This section describes a search for the biaxial strain in the (001) plane that brings the in-plane stress of Si3SnO8 (C2) to -0.741 GPa, within 0.070 GPa. All runs use PBE in VASP 6.6.1. Runs can be carried out at -2, -1, +1 and +2 % only.

The first run, at +1 %, gives 0.331 GPa. At this stage the result is too high. It is known that more stretching needs more tensile stress. The search therefore moves to -2 %, where the calculated value is -0.773 GPa. The result matches the target within the tolerance, and the workflow stops after two runs.